The task is to find the biaxial strain in the (100) plane at which GaB2P3 (Cmc2_1) has a volume per atom of 14.097 Å³. A deviation of 0.040 Å³ is allowed. Each run is a calculation with PBE, done in VASP 6.6.1. A calculation is possible at -1.2, 0, +1.2 and +2.4 %, but at no other setting.

We start at 0 %. The result is 14.408 Å³.

The value so far is too high. We know that stretching a crystal usually gives it more volume. So the next setting is -1.2 %, on the side this points to. It gives 14.119 Å³.

This meets the target of 14.097 Å³ within the tolerance. The search took two runs.